## Finding the biaxial strain in the (11-20) plane that gives Re (hcp) a chosen volume per atom

Here is our question. At which biaxial strain in the (11-20) plane does the volume per atom of Re (hcp) reach 15.504 Å³, within 0.030 Å³? We answer it with PBE calculations in GPAW. Keep in mind that only a few settings are available. They are 0, +1, +2 and +3 %.

Let us start with 0 %. The result is 14.912 Å³.

The current value is too low. Here the physics helps, since stretching a crystal usually gives it more volume. The next setting is therefore +1 %. It gives 15.099 Å³.

Draw a straight line through the last two runs. It reaches the target at about +3.2 %. The nearest available setting is +3 %, which gives 15.501 Å³.

That is what we wanted. The target of 15.504 Å³ is reached within the tolerance, and the search ends after three runs.

The table below lists every run described above, in the order in which it was made.

```
strain (%)  volume per atom (Å³)
0                         14.912
1                         15.099
3                         15.501
```